We searched 10 crystals of space group Pmm2 for one with a Debye temperature of 157 K, within 20 K. Each candidate was calculated in turn with PBEsol in VASP. Earlier calculations provide the mean nearest-neighbour distance for all candidates. The table lists them.

| candidate | mean nearest-neighbour distance (Å) |
|---|---|
| SnPbSeS | 2.86 |
| TaMoN2 | 2.19 |
| VMoN2 | 2.09 |
| CuAg5Sn2 | 2.87 |
| NbMoN2 | 2.19 |
| AlIn3P4 | 2.45 |
| AlIn5P6 | 2.48 |
| Cd4Te3Se | 2.73 |
| Mg4Te3Se | 2.68 |
| Al4Sb2AsP | 2.49 |

Earlier results for crystals of space group Pmm2 show that those with a larger mean nearest-neighbour distance mostly have a lower Debye temperature. We used this to guide the choice. Al4Sb2AsP was calculated first. It gives 341 K. The result exceeds the target. Mg4Te3Se, with its larger mean nearest-neighbour distance of 2.68 Å, gives 195 K. A linear estimate places the target near a mean nearest-neighbour distance of 2.73 Å. The closest remaining candidate is Cd4Te3Se, with 2.73 Å, which gives 166 K. This is the crystal that was sought.